The task is to find the biaxial strain in the (100) plane at which AlGa3In2N6 (Cm) has a mean nearest-neighbour distance of 1.967 Å, to within 0.001 Å. The mean nearest-neighbour distance is calculated with MACE-MPA-0+D3(BJ) in MACE. Calculations can only be carried out at the following settings: -1.2, 0, +1.2 and +2.4 %.

The search begins with a run at 0 %, which gives 1.960 Å. The value so far is too low. Since stretching a crystal usually moves its atoms apart, the next setting to try is +2.4 %, which gives 1.976 Å. The linear estimate from the last two runs is about +1.1 %. The closest setting we can use is +1.2 %, and there the result is 1.967 Å. The search is therefore complete after three runs, with the result within the tolerance.